### Selecting a crystal from crystals of space group P2_13 by its density of states near the Fermi level

This part of the report searches 8 crystals of space group P2_13 for one with a density of states near the Fermi level of 0.23 states/eV per atom, within 0.02 states/eV per atom, and the density of states near the Fermi level of each candidate is calculated in turn with LDA in VASP. Since the mean atomic mass is already available for every candidate, it is given in the following table.

```
candidate  mean atomic mass (u)
BeAu                        103
AlNi                         43
PtGe                        134
NiSi                         43
MnGe                         64
CrSi                         40
PdSi                         67
AlRu                         64
```

Among crystals of space group P2_13, previous results suggest that when the mean atomic mass is higher, the density of states near the Fermi level is mostly lower, so this relation was used to select candidates.

The search begins with AlRu, for which the calculation gives 0.74 states/eV per atom. The value is above the target, so the search moves to a candidate with a higher mean atomic mass. This is BeAu, whose mean atomic mass is 103 u, and it gives 0.23 states/eV per atom. This value is sufficiently close to the target, so this crystal is the one the search was aiming for.